The aim is a transverse strain of -0.102 % for LiH (rock salt), with a tolerance of 0.020 %. The required strain along [110] under uniaxial stress is located by a series of LDA calculations in SIESTA 5.4.2. The settings considered here are restricted to -3, -1.5, +1.5 and +3 %.

The first run, at -1.5 %, yields 0.093 %. It is known that a crystal that is stretched in one direction usually shrinks across it. With the current value too high, the calculation was therefore repeated at +1.5 %, which yielded -0.097 %. With this value, the target of -0.102 % is met within the tolerance, so the search was ended after two runs.